Using Quantum ESPRESSO 7.5 with PBEsol, we determined which biaxial strain in the (0001) plane brings the minimum direct gap of Si (P6_3/mmc) to 0.444 eV, allowing a deviation of 0.030 eV. Runs are available at 0, +1, +2 and +3 % and at no other settings.

We began at 0 %, which yields 0.958 eV. Since the first run was made at an extreme setting and the value obtained was too high, the remaining settings all lie on one side. Of these, +2 % is the next, and it gives 0.607 eV.

A straight line through the last two runs reaches the target at about +2.9 %. The nearest available setting is +3 %, which gives 0.433 eV. This lies within the tolerance, and the search ends here.